Question: which of 14 crystals of space group P6_3mc has a mean nearest-neighbour distance of 2.4911 Å, within 0.0400 Å? The mean nearest-neighbour distance is calculated for one candidate at a time, with LDA in SIESTA. For each candidate the table gives the mean atomic mass, which is known beforehand.

```
candidate  mean atomic mass (u)
SnTe2                       125
MoTeSe                      101
NbSeS                        68
GeSe                         76
CuCSN                        30
ReTeS                       115
HfSi2C3                      45
HgS                         116
WTeSe                       130
TaAlMoC                      79
SnSeS                        77
MoN                          55
SiGeO4                       27
RuMoCN                       56
```

Earlier results for crystals of space group P6_3mc show that those with a higher mean atomic mass mostly have a larger mean nearest-neighbour distance. This guides the choice.

First candidate: SnTe2, with a mean nearest-neighbour distance of 2.9899 Å.

To bring the value down, SnSeS is chosen (mean atomic mass 77 u, lower). Result: 2.6446 Å.

By a straight-line estimate the target lies at a mean atomic mass of about 56 u. Next is RuMoCN (56 u), the closest left: 2.0533 Å.

The result lies below the target. The next candidate therefore has a higher mean atomic mass: GeSe, at 76 u, which gives 2.5682 Å.

Linear estimate: target at a mean atomic mass near 73 u. Of the remaining candidates, NbSeS at 68 u comes closest. Result: 2.4974 Å.

This is the crystal that was looked for, so the search stops here.